Among 8 crystals that contain silicon, we search for one with an electronic permittivity of 5.156 within 0.090, calculating each candidate separately with r2SCAN+D3(BJ)-ATM in the unnamed plane-wave code. All structures used here had first been relaxed with r2SCAN.

Earlier calculations provide the band gap of each candidate, as listed below.

| candidate | structure | band gap (eV) |
|---|---|---|
| Si2Ge3SnN8 | Pm | 2.736 |
| Ge2SiN4 | Cc | 3.170 |
| TiSi2GeO8 | C2 | 4.961 |
| TiSiO4 | Cmmm | 1.494 |
| Mg2SiGeN4 | P2_1 | 4.056 |
| SiGe4SnN8 | Pm | 2.411 |
| Si2GeSnO8 | P1 | 3.920 |
| ZrSi3Ge2O12 | P1 | 5.133 |

The next candidate was chosen using a trend from earlier results for crystals that contain silicon: a larger band gap mostly goes with a lower electronic permittivity.

We start with TiSi2GeO8, which gives an electronic permittivity of 2.567. Because this is too low, we move to a smaller band gap and calculate SiGe4SnN8, whose band gap is 2.411 eV. This gives 4.876. Since the value is too low, the next candidate is TiSiO4, with a smaller band gap of 1.494 eV. Its result is 5.147. This crystal meets the target within the tolerance, which ended the search after three runs.